### Which of the crystals that contain aluminium has the wanted estimated Vickers hardness

Among 11 crystals that contain aluminium, the aim is one with an estimated Vickers hardness of 7.21 GPa, within 0.40 GPa. Candidates are calculated one after another with PET-MAD-S 1.6 in UPET.

Below is the formation energy of each candidate, taken from earlier calculations.

\begin{tabular}{lrr}
\hline
candidate & structure & formation energy (eV/atom) \\
\hline
Al5SbAsP3 & R3m & -0.569 \\
AlGaIn2SbAs3 & Pmm2 & -0.375 \\
Al3In3Sb4As2 & P3m1 & -0.304 \\
AlGa2AsN2 & P3m1 & -0.548 \\
Al3GaInSb5 & Cm & -0.246 \\
Al3GaIn2N6 & Cm & -0.914 \\
Al2GaAsP2 & I-4m2 & -0.618 \\
Al2GaIn2N5 & Cm & -0.794 \\
Al3Ga4P7 & R3m & -0.615 \\
AlGaIn2P4 & Cm & -0.482 \\
Al2In2Sb2AsP & Pm & -0.310 \\
\hline
\end{tabular}

In earlier results for crystals that contain aluminium, the estimated Vickers hardness was mostly lower where the formation energy was higher. I took this as the guide for the search.

The first candidate is Al3In3Sb4As2, with an estimated Vickers hardness of 3.71 GPa. Since the value is too low, the next choice is AlGaIn2P4, whose formation energy is lower at -0.482 eV/atom. The result is 5.84 GPa. The linear estimate from the last two results is a formation energy of about -0.596 eV/atom. The closest remaining candidate is Al3Ga4P7, at -0.615 eV/atom, giving 7.27 GPa. That meets the target of 7.21 GPa, and the search stops after three runs.